# Finding the biaxial strain in the (001) plane for a target maximum zone-centre phonon frequency without LO shift in CaBrCl (P2/m)

At which biaxial strain in the (001) plane does the maximum zone-centre phonon frequency without LO shift of CaBrCl (P2/m) come to 239.3 cm⁻¹? The answer is found by calculations with PBEsol in VASP. A deviation of up to 0.6 cm⁻¹ is accepted. Only the settings -2.4, -1.2, 0, +1.2 and +2.4 % are available for runs.

A first calculation is made at 0 %. It returns 230.5 cm⁻¹. The first value falls short of the target. To find the direction, a second run is made at +2.4 %. Its result is 226.9 cm⁻¹. The direction was wrong. A run at -2.4 %, on the opposite side, follows. The result is 238.9 cm⁻¹. The result is close enough to the target. The search finishes after three runs.